This entry records a search for the biaxial strain in the (0001) plane at which TiSiC2 (P3m1) attains a maximum zone-centre phonon frequency without LO shift of 781 cm⁻¹ to within 2 cm⁻¹, using PBEsol in VASP 6.6.1. For this question the available runs cover -1.5, 0, +1.5 and +3 % only.

The opening run is made at 0 % and comes out at 804 cm⁻¹.

The value lies above the target. With only one point it is unclear in which direction to move, so the next run is at +3 %. It gives 780 cm⁻¹.

This meets the target of 781 cm⁻¹ within the tolerance, and the search is complete.

An interpolation between the runs places the exact value of 781 cm⁻¹ at roughly +2.88 %.